# Setting the volume per atom of Cd3Hg3SeS5 (P3m1) by varying the biaxial strain in the (0001) plane

For Cd3Hg3SeS5 (P3m1), we look for the biaxial strain in the (0001) plane that brings the volume per atom to 24.772 Å³, within 0.040 Å³. The runs are done with PET-OMAD-S in UPET. Runs can only be done at -3, -2, -1 and 0 %. Nothing in between is available.

The first run, at 0 %, gives 25.582 Å³. We know that stretching a crystal usually gives it more volume. With the value so far too high, the next setting to try is -2 %. It gives 25.032 Å³.

A straight line through the two latest runs crosses the target at about -2.9 %. The run at -3 %, nearest to this, gives 24.752 Å³. That is close enough to the target of 24.772 Å³, so the search stops here after three runs.

All runs from this section appear below in the order of calculation.

| strain (%) | volume per atom (Å³) |
|---|---|
| 0 | 25.582 |
| -2 | 25.032 |
| -3 | 24.752 |